**Screening crystals of space group Imm2 by effective hole mass**

We are looking among 12 crystals of space group Imm2 for one with an effective hole mass of 0.87 mₑ, give or take 0.05 mₑ. Candidates are calculated one by one with r2SCAN in GPAW.

Here is the band gap of each candidate, taken from earlier calculations:

```
candidate   band gap (eV)
MgZnHgTe3           1.181
SiGe2SnO8           2.566
Si4GeSn             0.374
SrGe6N8             3.393
Si3Ge5Sn2           0.495
Cd4HgTe5            0.797
Zn3TeSeS            1.619
Mn2PbTe2Se          0.575
ZnCd4Se2S3          1.197
AlGaInN3            1.601
SiGe2               0.750
Mg4ZnSe2S3          3.159
```

Earlier work on crystals of space group Imm2 gives a useful rule of thumb: larger band gap, mostly larger effective hole mass. That is what steers the next pick.

Our first run is on Si4GeSn, which gives 0.18 mₑ. We fell short, so the next pick has a larger band gap. That is Zn3TeSeS, with 1.619 eV, giving 0.29 mₑ. Too low. Next is Mg4ZnSe2S3, whose band gap is larger at 3.159 eV, and it gives 0.89 mₑ. The search is done, since this crystal is the match. Total: three runs.